The question for this entry: at which biaxial strain in the (001) plane does the minimum direct gap of Cs2TeCl6 (Fm-3m) reach 4.366 eV, within 0.002 eV? We answer it with GLLB-SC calculations in GPAW 26.7.0. The atomic positions and cell shapes used here were obtained earlier with r2SCAN. Calculations can be done at -2, -1, 0, +1 and +2 %, and at no other setting.

At −1 % the result is 4.322 eV. Below target. To learn which way the value moves, we run at −2 % as well and obtain 4.287 eV. A linear estimate from the last two runs points to about +0.3 %. We run at the closest available setting, 0 %, and get 4.354 eV. Right direction, too small a step. So we continue to +1 % and get 4.366 eV. This is close enough. The answer is +1 %, with 4.366 eV.